# Crystals that contain gallium: crystal with a given band gap

We seek, among 11 crystals that contain gallium, one whose band gap is 1.671 eV within 0.080 eV, calculating the band gap of one candidate at a time with HSEsol in VASP. The crystal structures were relaxed beforehand with PBEsol. Candidates and their known mean atomic mass:

```
candidate	mean atomic mass (u)
GaInP2 (P-4m2)	61.62
ZnGa2Se4 (Aem2)	74.39
GaInSb2 (Ima2)	107.02
ScAl4Ga2InO12 (Pm)	29.96
Sc2GaInSe6 (R3)	74.83
Ga3As2P (P3m1)	65.00
GaAlAs2 (P-4m2)	61.64
YAlGaN3 (Cm)	37.94
YGaN2 (P3m1)	46.66
GaN (wurtzite)	41.87
Al2GaInS6 (R3)	43.09
```

Earlier results for crystals that contain gallium show that those with a higher mean atomic mass mostly have a smaller band gap. This guides the choice among the candidates. For GaInP2, the first candidate, the band gap is 1.772 eV. Too high, so a crystal with a higher mean atomic mass is next: Ga3As2P, with mean atomic mass 65.00 u. It gives 1.685 eV. This crystal is the one sought, and the search ends.